# Finding the pressure that gives Na2GaCoO4 (P-3m1) the wanted lattice parameter a

At which pressure does the lattice parameter a of Na2GaCoO4 (P-3m1) reach 2.903 Å, within 0.006 Å? I ran MACE-MPA-0 calculations in MACE to find out. For this check, the available settings are 0, 5, 10, 15 and 20 GPa, so the answer has to come from one of those.

At 0 GPa the result is 2.993 Å.

Pressure usually shortens the lattice parameters. Given that the value is too high, 5 GPa is the sensible next setting, and it gives 2.955 Å.

The last two runs, joined by a straight line, hit the target at roughly 11.8 GPa. 10 GPa is the nearest setting I can use, and it gives 2.925 Å.

A linear estimate gives about 13.7 GPa. The closest available setting is 15 GPa, with 2.900 Å.

Good enough. The search ends here, after four runs in total.